## Screening crystals that contain lithium for a specified bulk modulus

Task: search 11 crystals that contain lithium for a bulk modulus of 88.05 GPa within 5.00 GPa, running MACE-MPA-0 in MACE for one candidate at a time. Start from mean nearest-neighbour distance, known for each candidate from earlier calculations.

<table>
<tr><th>candidate</th><th>structure</th><th>mean nearest-neighbour distance (Å)</th></tr>
<tr><td>LiInAsCl</td><td>R3m</td><td>2.5656</td></tr>
<tr><td>LiAgBi2O6</td><td>R3</td><td>2.1450</td></tr>
<tr><td>Li4CS6O</td><td>P31m</td><td>2.0276</td></tr>
<tr><td>LiMgH2</td><td>P4/mmm</td><td>2.0292</td></tr>
<tr><td>LiMgPtSn</td><td>F-43m</td><td>2.8098</td></tr>
<tr><td>Li3TlTe3</td><td>Pm-3m</td><td>3.0326</td></tr>
<tr><td>LiMgOs2O6</td><td>R32</td><td>1.9546</td></tr>
<tr><td>Li2TaAsO6</td><td>R-3</td><td>1.9024</td></tr>
<tr><td>LiMgGa2</td><td>P2/m</td><td>2.8307</td></tr>
<tr><td>NaLiZrMoO6</td><td>R3</td><td>2.0072</td></tr>
<tr><td>Na3LiCl4</td><td>P-43m</td><td>2.5530</td></tr>
</table>

Earlier results for crystals that contain lithium show mean nearest-neighbour distance and bulk modulus mostly moving in opposite directions: a larger mean nearest-neighbour distance, a lower bulk modulus. The next candidate is chosen accordingly.

1. The search begins with Li2TaAsO6, giving 157.96 GPa.
2. To bring the value down, we choose a larger mean nearest-neighbour distance. Na3LiCl4 has 2.5530 Å and gives 19.07 GPa.
3. By a straight line through the last two points, the target needs a mean nearest-neighbour distance near 2.2299 Å. LiAgBi2O6, with 2.1450 Å, is closest among the rest and yields 86.21 GPa.

This is the crystal sought, found after three runs.